Which pressure brings the mean nearest-neighbour distance of Ba2Sn3PbO9 (P4/mmm) to 2.1996 Å, within 0.0020 Å? PET-MAD-S 1.6 calculations in UPET are made at several settings to find out. Runs are available only at 0, 2.5, 5, 7.5 and 10 GPa.

The search starts at 7.5 GPa, which gives 2.1891 Å. So far the value was too low. The next setting, 2.5 GPa, lies on the side indicated by the fact that pressure usually brings the atoms closer together. Its result was 2.2092 Å. By a straight line through the two latest values, the target lies at about 4.9 GPa. At 5 GPa, the nearest setting, the result is 2.1988 Å. This is within the tolerance. The search ends after three runs.